## Which of the crystals of space group R3m that contain selenium has the wanted band gap

GLLB-SC calculations in GPAW 26.7.0 are run one candidate at a time to find which of 11 crystals of space group R3m that contain selenium has a band gap of 0.45 eV, within 0.03 eV. All calculations start from structures relaxed with PBE+D3(BJ). Each candidate's mean atomic mass is known beforehand and shown in the table below.

```json
[
  {"candidate": "GaSe", "mean atomic mass (u)": 74},
  {"candidate": "W4SeS7", "mean atomic mass (u)": 87},
  {"candidate": "HfSeS", "mean atomic mass (u)": 97},
  {"candidate": "BiAsTeSe2", "mean atomic mass (u)": 114},
  {"candidate": "In2SeS", "mean atomic mass (u)": 85},
  {"candidate": "InBiSe3", "mean atomic mass (u)": 112},
  {"candidate": "Bi2Sb2Se3S3", "mean atomic mass (u)": 99},
  {"candidate": "Sb2TeSe2", "mean atomic mass (u)": 106},
  {"candidate": "WSeS", "mean atomic mass (u)": 98},
  {"candidate": "MoSe2", "mean atomic mass (u)": 85},
  {"candidate": "YInSe2S", "mean atomic mass (u)": 79}
]
```

For crystals of space group R3m that contain selenium, earlier results indicate that the band gap is mostly smaller where the mean atomic mass is higher, which informs the choice of candidate. The search begins with HfSeS, which gives 0.71 eV. Since the result is too high, Sb2TeSe2 is chosen for its higher mean atomic mass (106 u). It gives 0.45 eV. Here the result falls within the tolerance, identifying this crystal as the one looked for.